In this protocol the strain along [111] under uniaxial stress is varied until the mean nearest-neighbour distance of SnSb (rock salt), calculated with MACE-MPA-0 in MACE, matches 3.087 Å within 0.001 Å. Only the settings -2, -1, 0, +1 and +2 % are admissible in the runs, which means that the search proceeds over these values alone.

We begin at 0 %, where the calculation yields 3.084 Å. As the current result is too low and stretching a crystal usually moves its atoms apart, the search continues on the side this indicates, with +1 %. That run gives 3.087 Å. This lies within the tolerance around the target of 3.087 Å, so the search ends here after two runs.